## Candidates for a given minimum direct gap among crystals of two elements

The question addressed is which of 13 crystals of two elements has a minimum direct gap of 4.8 eV, within 0.3 eV. The minimum direct gap is calculated one candidate at a time with sX-LDA in VASP. The crystal structures had been relaxed with r2SCAN before these calculations were made.

The table below lists the known mean atomic mass of each candidate.

```
candidate            mean atomic mass (u)
CaF2 (Pnnm)                          26.0
CaF2 (P6_3/mmc)                      26.0
AlAs (wurtzite)                      51.0
InN (R3m)                            64.4
ZnS (rock salt)                      48.7
MgC2 (rutile)                        16.1
HgS (P3_221)                        116.3
K2O (antifluorite)                   31.4
MgTe (P4_2/mnm)                      76.0
Be2C (antifluorite)                  10.0
CaF2 (rutile)                        26.0
CdTe (zinc blende)                  120.0
AlAs (P4_2/mnm)                      51.0
```

In choosing candidates, use is made of earlier results for crystals of two elements, in which a smaller minimum direct gap was mostly found where the mean atomic mass was higher.

A first calculation was made for CdTe, giving 1.2 eV.

The value is too low. The search moves to a lower mean atomic mass. For MgTe, with 76.0 u, the result is 2.7 eV.

A straight line through the last two results puts the target at a mean atomic mass of about 14.4 u. Of the remaining candidates, MgC2 comes nearest (16.1 u), and it gave 3.5 eV.

Since the result was too low, Be2C was chosen next for its lower mean atomic mass of 10.0 u. A value of 4.9 eV was obtained.

With this result, the crystal sought is identified, and the search is stopped.